## Search of boron interstitials for a set value of defect formation energy

This section records a search among 12 boron interstitials for one with a defect formation energy of 1.444 eV, with a tolerance of 0.100 eV. Candidates are calculated one after another with PBEsol using VASP.

The table below gives the maximum shift of a host atom of each candidate, taken from earlier calculations.

| candidate | crystal structure | defect | max. shift of a host atom (Å) |
|---|---|---|---|
| ZrSi2 | Cmcm | B interstitial, cell of 31 atoms | 0.3 |
| K3Ta2NbB2O12 | Amm2 | B interstitial, cell of 41 atoms | 0.7 |
| RhO2 | P4_2/mnm | B interstitial, cell of 25 atoms | 0.3 |
| Ti2NO | R-3m | B interstitial, cell of 29 atoms | 1.4 |
| WC | WC type | B interstitial, −1.5% biaxial strain in the (0001) plane, cell of 37 atoms | 0.1 |
| SiB3 | Imma | B interstitial, cell of 33 atoms | 1.3 |
| BaRu2P2 | I4/mmm | B interstitial, cell of 26 atoms | 0.1 |
| OsO2 | rutile | B interstitial, cell of 25 atoms | 0.3 |
| TiTaCN | R3m | B interstitial, cell of 29 atoms | 0.6 |
| Ir | hcp | B interstitial, cell of 37 atoms | 0.1 |
| CaMgNi4 | F-43m | B interstitial, cell of 25 atoms | 0.4 |
| NbP2 | C2/m | B interstitial, cell of 37 atoms | 0.3 |

The choice is guided by earlier results for boron interstitials: within that group, those with a larger maximum shift of a host atom mostly show a higher defect formation energy.

The first calculation, for the B interstitial in NbP2, yields 1.597 eV.

Too high, so the search moves to a smaller maximum shift of a host atom. The B interstitial in WC, at 0.1 Å, yields 1.482 eV.

Being within the tolerance, this crystal satisfies the search, and no further candidates are examined.